We screened 11 crystals that contain gallium for a formation energy of -0.4045 eV/atom, within 0.0100 eV/atom, by calculating one candidate at a time with PBE in VASP 6.6.1.

Prior calculations supplied the volume per atom for the candidates, which is tabulated as follows.

| candidate | structure | volume per atom (Å³) |
|---|---|---|
| ScAl2GaN4 | Cm | 11.90 |
| Sc2Ga2SbAsP2 | Pmm2 | 26.41 |
| Ga3In3As2P4 | Cm | 24.60 |
| Ga2SbAs | Ima2 | 26.85 |
| Al3Ga3BiAs5 | P3m1 | 25.15 |
| Ga6As | R-3m | 24.21 |
| GaCuSeS | P3m1 | 21.38 |
| EuGaNi2Si | I4mm | 16.71 |
| TmGaCo | Pnma | 17.13 |
| Ga8P5N3 | I-4m2 | 17.18 |
| Al2GaIn2P5 | Cm | 22.91 |

Candidates were chosen according to earlier findings for crystals that contain gallium, in which a larger volume per atom mostly accompanied a higher formation energy.

The search started with Ga3In3As2P4 and obtained -0.2931 eV/atom. This result was too high, so a crystal with a smaller volume per atom was taken next: Al2GaIn2P5, with 22.91 Å³, gave -0.4145 eV/atom. The calculation for Al2GaIn2P5 gave -0.4145 eV/atom, which met the target of -0.4045 eV/atom. In total, two runs were needed.